**Picking a crystal from crystals that contain oxygen by its Young's modulus**

Target: a Young's modulus of 127.5 GPa, with a tolerance of 8.0 GPa. Candidates: 13 crystals that contain oxygen. Each is calculated in turn with SevenNet-l3i5 in SevenNet 0.13.0.

The table below lists the formation energy for each candidate, taken from earlier calculations.

\begin{tabular}{lrr}
\hline
candidate & structure & formation energy (eV/atom) \\
\hline
Ti2TaNbO8 & Pm & -2.785 \\
Li6NbAsO8 & P2 & -2.072 \\
Ba2HfTiO6 & Fm-3m & -3.229 \\
AlIn2Cu3O6 & P-3m1 & -1.373 \\
Ca2TaBiO6 & P2\_1/c & -2.462 \\
Zr3O2 & R-3c & -2.092 \\
LiAgBi2O6 & R3 & -0.889 \\
ScTaSi2O8 & I-4m2 & -2.935 \\
MgCd2Cu2HgO6 & Cm & -0.892 \\
Mg4ScNbO8 & I-4 & -2.693 \\
Mg2GeSnO6 & Cm & -1.956 \\
Ba2TaGaO6 & Fm-3m & -2.710 \\
LaYBe2O5 & Cc & -3.112 \\
\hline
\end{tabular}

Earlier results for crystals that contain oxygen point to a trend. A higher formation energy mostly comes with a lower Young's modulus, so we pick candidates accordingly.

1. We start with Ba2TaGaO6. Its Young's modulus comes out as 202.9 GPa.
2. The value is above the target. A higher formation energy is therefore sought, and Mg2GeSnO6 (−1.956 eV/atom) is calculated next, giving 121.8 GPa.

That matches the target within the tolerance. This crystal is the one we were looking for.